**Finding a match in work function among films with (110) faces that contain carbon**

I wanted one of 11 films with (110) faces that contain carbon with a work function of 3.3 eV, within 0.1 eV. The candidates were calculated one by one with PBE in VASP. Here is the mean nearest-neighbour distance for each candidate, taken from earlier calculations:

| candidate | crystal structure | film | mean nearest-neighbour distance (Å) |
|---|---|---|---|
| HfC(110) | zinc blende | 5.4 Å | 2.12 |
| NbC(110) | zinc blende | 10.3 Å | 2.05 |
| VCrBC(110) | – | 8 Å, Cr at the surface | 2.01 |
| ZrTaC2(110) | P4/mmm | 6.9 Å | 2.24 |
| ZrNbCN(110) | P4/mmm | 6.9 Å | 2.20 |
| ZrInCN(110) | P4/mmm | 4.6 Å | 2.17 |
| Hf2NbC3(110) | – | 10 Å, Nb at the surface | 2.22 |
| TiTaC2(110) | P4/mmm | 8.8 Å | 2.13 |
| HfTiCN(110) | P4/mmm | 11.1 Å | 2.14 |
| SiSnC2(110) | I-42d | 5.0 Å | 1.86 |
| Ta2VC3(110) | I4/mmm | 4.4 Å | 2.10 |

Among films with (110) faces that contain carbon, the earlier data show mean nearest-neighbour distance and work function mostly moving in opposite directions: a larger mean nearest-neighbour distance usually means a smaller work function. The choice of candidates follows that.

The first candidate is Ta2VC3(110), and its work function comes out at 3.5 eV. Too high. Moving to a larger mean nearest-neighbour distance, the next candidate is TiTaC2(110) (2.13 Å), which gives 3.8 eV. TiTaC2(110) went in the opposite direction to what the mean nearest-neighbour distance suggested, so the mean nearest-neighbour distance is only a rough guide. Since the result is above the target, I picked a crystal with a larger mean nearest-neighbour distance, Hf2NbC3(110) with 2.22 Å, and got 4.3 eV. Hf2NbC3(110) went in the opposite direction to what the mean nearest-neighbour distance suggested, so the mean nearest-neighbour distance is only a rough guide. Since the result is above the target, I picked a crystal with a larger mean nearest-neighbour distance, ZrTaC2(110) with 2.24 Å, and got 3.3 eV. This crystal fits 3.3 eV, which means the search is over after four runs.